Pressure required for a target density in SiGe (zinc blende)

The question here is at which pressure the density of SiGe (zinc blende) reaches 4.14 g/cm³, within 0.01 g/cm³. Calculations with PBEsol in Quantum ESPRESSO are used to answer it. The available settings are limited to 0, 1.5, 3, 4.5 and 6 GPa, and no runs are possible between or beyond them.

The search begins at 0 GPa. The result is 3.94 g/cm³. The value so far is too low. Since pressure raises the density, the next run moves to 1.5 GPa, which gives 4.01 g/cm³. Drawing a straight line through the last two results gives about 4.3 GPa for the target. The closest setting that can be run is 4.5 GPa. It gives 4.14 g/cm³. With this result inside the tolerance, the search for 4.14 g/cm³ is complete after three runs.